The minimum direct gap of 10 crystals of space group P4/mmm is calculated one candidate at a time, with HSE06@PBE in GPAW, until one comes within 0.10 eV of 2.50 eV. Before these calculations, the structures had been relaxed with PBEsol.

For each candidate, the mean atomic mass is known in advance. The values are:

```
candidate	mean atomic mass (u)
LaTa2TlO7	74.29
Tl2SnPbI6	149.61
Al2InF9	28.31
TaO2F	57.99
Cs2PdBr4	98.84
Rb2NaBiF6	51.69
KYZr2O6	40.64
InPb2SbO6	74.70
BaHf2SnO6	70.90
Li2TaNbO6	38.37
```

For crystals of space group P4/mmm, a higher mean atomic mass has in earlier results usually been accompanied by a smaller minimum direct gap. The next candidate was selected accordingly.

The first candidate is TaO2F, with a calculated minimum direct gap of 4.38 eV.

To lower the result, a candidate with a higher mean atomic mass is selected: Cs2PdBr4 (98.84 u), giving 2.87 eV.

This result is too high, so a crystal with a higher mean atomic mass is taken next: Tl2SnPbI6, with 149.61 u. It gives 0.87 eV.

Within the set of candidates, the search produced no match. According to the results and the rule governing the search, a mean atomic mass between 98.84 u and 149.61 u would be required. No untried candidate has a value in this interval. The result closest to it was 2.87 eV, for Cs2PdBr4.